## Search of crystals that contain potassium for a given minimum direct gap

Among 14 crystals that contain potassium, one with a minimum direct gap of 4.03 eV, within 0.10 eV, is sought. Candidates are calculated one at a time with LDA in SIESTA.

The table gives the mean atomic mass, already known, for every candidate.

| candidate | mean atomic mass (u) |
|---|---|
| KBa2BrO6 (Fm-3m) | 48.97 |
| KC (I4_1/acd) | 25.55 |
| KZnP (P6_3/mmc) | 45.15 |
| K2PdO2 (Immm) | 43.32 |
| K2PtC2 (P-3m1) | 59.46 |
| K2TaSbO6 (P4/mmm) | 47.69 |
| KMgBO3 (P6_3/mmc) | 20.37 |
| KLiS (P4/nmm) | 26.03 |
| KAg2Cl3 (Immm) | 60.20 |
| KNbO3 (cubic perovskite) | 36.00 |
| KAlC2O6 (R-3) | 18.61 |
| KTaO3 (Cmmm) | 53.61 |
| KInTe2 (I4/mcm) | 102.28 |
| KNaSe (P4/nmm) | 47.02 |

Earlier results for crystals that contain potassium show that a higher mean atomic mass mostly goes with a smaller minimum direct gap. This guides the choice among the candidates. Starting with K2PdO2 gives 1.45 eV. Since the value is too low, the search moves to a lower mean atomic mass: KAlC2O6 (18.61 u), giving 4.96 eV. A linear estimate from the last two results places the target near a mean atomic mass of 25.16 u. The closest remaining candidate is KC, at 25.55 u, giving 3.26 eV. A straight line through the last two results puts the target at a mean atomic mass of about 22.41 u. Of those left, KMgBO3 comes nearest (20.37 u) and gives 4.23 eV. Search ended without a match after four runs. From the results and the search rule, the wanted crystal should have a mean atomic mass between 20.37 u and 25.55 u, but no untried candidate falls in that range. Closest result: KMgBO3, at 4.23 eV.